**A crystal with the wanted density among crystals of space group Cm that contain selenium**

We search 13 crystals of space group Cm that contain selenium for one with a density of 5.414 g/cm³, give or take 0.100 g/cm³, running PBE in GPAW for one candidate at a time.

We already have the mean atomic mass of each candidate, listed here:

```
candidate      mean atomic mass (u)
CdPb3TeSe3                    137.3
MnZnSeS                        57.8
Mg3Zn2CdSe3S3                  54.1
Be2TeSe                        56.1
Cd2TeSe                       107.8
ZnCdHg3Te4Se                  136.9
Zn3CdHg2Se6                    98.6
Au2As2TeSe2S3                  92.6
Cs5AgSeS2                     101.7
Zn4TeSeS2                      66.5
GeSnSb2Se5                     92.2
Mg6Se5S                        47.7
Cd6Se5S                        91.8
```

Within crystals of space group Cm that contain selenium, earlier results show that a higher mean atomic mass mostly means a higher density. The search relies on this rule for these crystals only.

Starting candidate Au2As2TeSe2S3. Result: 5.534 g/cm³. Since the value is too high, we try Cd6Se5S, which has a lower mean atomic mass (91.8 u). Result: 5.266 g/cm³. Since the value is too low, we try GeSnSb2Se5, which has a higher mean atomic mass (92.2 u). Result: 5.375 g/cm³. This crystal fits 5.414 g/cm³, so the search closes after three runs.